Which of 11 crystals of the Cu3Au type that contain iridium has a linear thermal expansion coefficient at 300 K of 7.8 ×10⁻⁶/K, within 0.2 ×10⁻⁶/K? Candidates were calculated one after another with PET-OMAD-S in UPET. The formation energy of each candidate, known from earlier calculations, is listed in the following table.

```
candidate  formation energy (eV/atom)
TaIr3                           −0.69
Pd3Ir                            0.13
Pt3Ir                            0.06
PtIr3                            0.07
Rh3Ir                           −0.01
NbIr3                           −0.60
RhIr3                           −0.01
PdIr3                            0.16
ZrIr3                           −0.74
CuIr3                            0.20
Cu3Ir                            0.13
```

In earlier results for crystals of the Cu3Au type that contain iridium, those with a higher formation energy were mostly found to have a larger linear thermal expansion coefficient at 300 K, and the candidates were selected accordingly. The first candidate, CuIr3, gives a linear thermal expansion coefficient at 300 K of 9.0 ×10⁻⁶/K. With the value above the target, we turned to Rh3Ir, whose formation energy is lower at −0.01 eV/atom, giving 7.3 ×10⁻⁶/K. Following the linear estimate of about 0.05 eV/atom for the formation energy, the next candidate was Pt3Ir (0.06 eV/atom), which yields 6.5 ×10⁻⁶/K. This step, to Pt3Ir, went against the rule of thumb, indicating that the formation energy alone does not decide. The search was continued. Being too low, the value calls for a higher formation energy. For Pd3Ir, with 0.13 eV/atom, the result is 10.3 ×10⁻⁶/K. From the last two results, a straight line meets the target at a formation energy of roughly 0.08 eV/atom. Among those left, PtIr3 is nearest with 0.07 eV/atom, and its result is 7.7 ×10⁻⁶/K. No other candidates were needed, because this crystal meets the target of 7.8 ×10⁻⁶/K within the tolerance.